The volume per atom of Hg2SeS (P-4m2) is to reach 25.61 Å³, within 0.05 Å³, by choice of the biaxial strain in the (100) plane. Runs use Stillinger-Weber in LAMMPS. The settings open to calculation are -3.6, -2.4, -1.2 and 0 %, and no others.

The search starts at 0 %, with a result of 26.58 Å³. So far the result is too high, and because stretching a crystal usually gives it more volume, the search moves to -2.4 %: 25.93 Å³. Taking the last two runs as a straight line, the target falls at about -3.6 %. The closest setting available, -3.6 %, yields 25.62 Å³. This meets the target within the tolerance. The search ends after three runs.